The task is to find the strain along [1-100] under uniaxial stress at which the maximum atomic spin moment of MnNiGe (P6_3/mmc) reaches 2.945 μB, within 0.003 μB. This is determined by calculations with PBE in VASP. Permitted settings for the runs: -3, -1.5, 0, +1.5 and +3 %.

At 0 %, the calculated value is 2.911 μB. The result falls short of the target. A second run at +1.5 %, needed to establish the direction, yields 2.936 μB. The target has not yet been reached in this direction, and +3 % is tried next. The result is 2.951 μB. Settings +1.5 % and +3 % are adjacent among those available, and the target of 2.945 μB lies between their results. Neither result is within the tolerance. The closest is that of +3 %, at 2.951 μB. Linear interpolation between the two results reaches 2.945 μB at about +2.4 %.